For SiGe3O8 (P2/m), the strain along [001] under uniaxial stress is sought at which the transverse strain comes to -0.259 % (within 0.040 %). Calculations with PET-OMat-S in UPET 0.3.1 were used for this. It should be kept in mind that calculations are possible at -1.6, -0.8, +0.8 and +1.6 % and at no other settings.

At -1.6 %, a value of 0.424 % is obtained. The value so far is too high. Since a crystal that is stretched in one direction usually shrinks across it, the next run uses +0.8 %, which gives -0.237 %. This falls within the tolerance, so the search is complete after two runs.